### Adjustment of strain along [010] under uniaxial stress to obtain a prescribed volume per atom for CdSn5Se6 (Cmm2)

The strain along [010] under uniaxial stress at which the volume per atom of CdSn5Se6 (Cmm2) equals 28.921 Å³ within 0.007 Å³ is sought. Calculations are carried out with rVV10 in the unnamed plane-wave code. No setting other than -0.5, 0, +0.5 and +1 % can be used in a run.

The initial setting is 0 %, for which the calculation gives 28.897 Å³.
The value obtained so far is too low. Since stretching a crystal usually gives it more volume, the next run is made with +0.5 %, which gives 28.934 Å³.
A setting within the tolerance is not found. The results for the adjacent settings 0 % and +0.5 % lie on either side of the target of 28.921 Å³, each outside the tolerance. Of the two, +0.5 % is closer, at 28.934 Å³. The target is estimated to be reached at about +0.32 % by a straight line between them.